To find a crystal among 11 crystals with the half-Heusler structure with a minimum optical phonon frequency of 107.39 cm⁻¹, within 6.00 cm⁻¹, the candidates were calculated one by one with PET-OMat-S, using UPET. The table below lists the bulk modulus of the candidates, as obtained in earlier calculations.

| candidate | bulk modulus (GPa) |
|---|---|
| NbFeSb | 144.90 |
| NbFeP | 193.79 |
| VCoSi | 190.35 |
| MgCuSb | 66.70 |
| ScPdSb | 101.86 |
| ScNiSb | 104.12 |
| ZrCoAs | 133.04 |
| TaTlPt | 145.83 |
| MgAuSb | 62.15 |
| VNiSi | 157.98 |
| TaIrGe | 203.18 |

In selecting candidates, I relied on the trend found earlier for crystals with the half-Heusler structure: those with a higher bulk modulus mostly showed a higher minimum optical phonon frequency. The calculation for VCoSi, the first candidate, gave 296.11 cm⁻¹. The value exceeded the target, and MgAuSb, whose bulk modulus of 62.15 GPa was lower, was calculated next. It gave 107.87 cm⁻¹. This crystal met the target within the tolerance, which concluded the search after two runs.